The aim is to find the biaxial strain in the (0001) plane at which the strain normal to the plane of NbWTe2Se2 (P3m1) reaches 0.733 %, within 0.080 %. Calculations with rev-vdW-DF2 in Quantum ESPRESSO are used to answer this. Runs can be performed at -1.6, -0.8, +0.8 and +1.6 %, and at no settings in between.

The search begins at +1.6 %, with a result of −0.842 %. At this point the result is too low. It is known that a crystal that is stretched in a plane usually gets thinner across it. This points the search toward −0.8 %, where the value is 0.398 %. A linear estimate from the last two results places the target near −1.45 %, so the next run is at −1.6 %, the closest available setting. It yields 0.775 %. The result lies within the tolerance, and the search is complete after three runs.

The following table gathers every run from the preceding description, in chronological order.

```json
[
  {"strain (%)": 1.6, "normal strain (%)": -0.842},
  {"strain (%)": -0.8, "normal strain (%)": 0.398},
  {"strain (%)": -1.6, "normal strain (%)": 0.775}
]
```